## Setting the biaxial strain in the (100) plane to match a wanted band gap for In2SiGeO7 (Cm)

Goal of this workflow: a band gap of 2.427 eV (within 0.005 eV) for In2SiGeO7 (Cm), reached by adjusting the biaxial strain in the (100) plane. Each run is a PBEsol calculation in VASP 6.6.1. The set of settings that can be run is fixed to -1.6, -0.8, 0, +0.8 and +1.6 %.

The first run, at 0 %, gives 2.457 eV. Too high so far. A second run at -1.6 % will show which direction to take, and it gives 2.490 eV. A straight line through the last two runs reaches the target at about +1.45 %. The nearest available setting is +1.6 %, which gives 2.382 eV. The target lies between the results at 0 % and +1.6 %, so we try +0.8 %, which sits between them. It gives 2.425 eV. This is within the tolerance of the target, so the search stops here.